This search asks at which pressure the band gap of CaSe (rock salt) reaches 2.932 eV, within 0.010 eV. HSE06 calculations in PySCF answer it. We take the crystal structures from relaxations carried out with PBEsol. Runs exist only at the following settings: 0, 1.5, 3 and 6 GPa.

We start at 0 GPa and obtain 3.013 eV.

A value that is too high at the outermost setting leaves only one direction open. The search therefore tries 1.5 GPa next and obtains 2.937 eV.

This lies within the tolerance, so the search stops.